Which biaxial strain in the (0001) plane gives MgCdS2 (R3m) a strain normal to the plane of 1.24 %, within 0.20 %? Calculations with PET-OMat-S in UPET settle this. Only -2, -1, +1 and +2 % are available as settings for the runs.

We start at -2 % and get 1.60 %.
With the value too high, we turn to +1 %, because a crystal that is stretched in a plane usually gets thinner across it. This run gives -0.82 %.
We take -1 % next, as the target lies between the values at -2 % and +1 %. This run gives 0.79 %.
No setting reaches 1.24 % within the tolerance. The target lies between the results for -2 % and -1 %, but neither comes close enough. The closest is -2 %, with 1.60 %. A straight line between the two results reaches 1.24 % at about -1.6 %.